Screening films that contain silicon for a target work function

Among 9 films that contain silicon, a crystal with a work function of 4.72 eV, within 0.03 eV, was sought. Candidates were calculated one after another with PBE in GPAW 26.7.0. For each candidate, the mean nearest-neighbour distance from earlier calculations is collected in the table below.

| candidate | crystal structure | film | mean nearest-neighbour distance (Å) |
|---|---|---|---|
| TaSiC2(10-10) | P6_3mc | 5.6 Å | 1.8958 |
| TiTaSiGe(010) | Cm | 3.6 Å | 2.5762 |
| HfPtSi(010) | Pnma | 3.9 Å | 2.5705 |
| HfPdSi(001) | Pnma | 11.4 Å | 2.5792 |
| WMoSi4(110) | Cmme | 5.9 Å | 2.4379 |
| Ta2WMoSi8(010) | Cmm2 | 4.0 Å | 2.5121 |
| Si2C(100) | Imm2 | 4.8 Å | 1.9408 |
| TiVCo2Si2(010) | P2_1/m | 7.3 Å | 2.3293 |
| CoNi2Si6(11-20) | P-3m1 | 3.8 Å | 2.3069 |

For films that contain silicon, a larger mean nearest-neighbour distance had mostly coincided with a smaller work function in earlier results, so candidates were selected with this in mind.

1. The search began with TiVCo2Si2(010), which gave 4.55 eV.
2. The result was too low. A candidate with a smaller mean nearest-neighbour distance was therefore chosen, CoNi2Si6(11-20) at 2.3069 Å, and it gave 4.60 eV.
3. As the result lay below the target, Si2C(100) was taken next for its smaller mean nearest-neighbour distance of 1.9408 Å, and it gave 5.19 eV.

The search ended without a match. Based on the results and the rule that guided the search, the wanted crystal should have had a mean nearest-neighbour distance between 1.9408 Å and 2.3069 Å, but none of the untried candidates fell in that range. The closest result was that of CoNi2Si6(11-20), at 4.60 eV.